**Screening films that contain iron for a target net spin moment per atom**

I was looking for one among 11 films that contain iron with a net spin moment per atom of 0.992 μB, to within 0.070 μB. Each candidate was calculated in turn in Quantum ESPRESSO using PBEsol. I started from the density of states near the Fermi level values that earlier calculations had produced for the candidates:

| candidate | crystal structure | film | DOS within 0.2 eV of the Fermi level (states/eV per atom) |
|---|---|---|---|
| MnFeB2(010) | Pmc2_1 | 8.1 Å | 0.6 |
| FeB(110) | I4_1/amd | 4.1 Å | 0.8 |
| MnFe2Ni3(110) | Pmmm | 8.1 Å | 0.9 |
| LiFe6Ge4(0001) | R-3m | 12.7 Å | 0.8 |
| FeCo2(001) | I4/mmm | 10.6 Å | 1.3 |
| MnFeCo2(010) | – | 8 Å, Mn at the surface | 1.0 |
| MnFeCo(100) | I4mm | 4.2 Å | 1.3 |
| Fe3CoNi3(100) | Imm2 | 6.2 Å | 1.2 |
| CrFe2(001) | Fmmm | 5.9 Å | 1.2 |
| Fe2Co5(100) | C2/m | 12.2 Å | 0.9 |
| FeBiI(100) | Pmn2_1 | 7.5 Å | 0.7 |

Among films that contain iron, earlier results showed density of states near the Fermi level and net spin moment per atom mostly rising together: a higher density of states near the Fermi level usually meant a larger net spin moment per atom. This guided the choice.

The first candidate was MnFeCo2(010), and its net spin moment per atom came out as 2.313 μB. Since the value was too high, I went for MnFeB2(010), with a lower density of states near the Fermi level of 0.6 states/eV per atom. It came out at 0.877 μB. That was too low, so I took a crystal with a higher density of states near the Fermi level next: FeBiI(100), with a density of states near the Fermi level of 0.7 states/eV per atom. It gave 0.597 μB. The step to FeBiI(100) led away from the target, against expectation, so the density of states near the Fermi level did not tell the whole story. The search continued. Since the value was too low, I went for LiFe6Ge4(0001), with a higher density of states near the Fermi level of 0.8 states/eV per atom. It came out at 0.945 μB. The result was within the tolerance, so the search among the crystals ended here after four runs.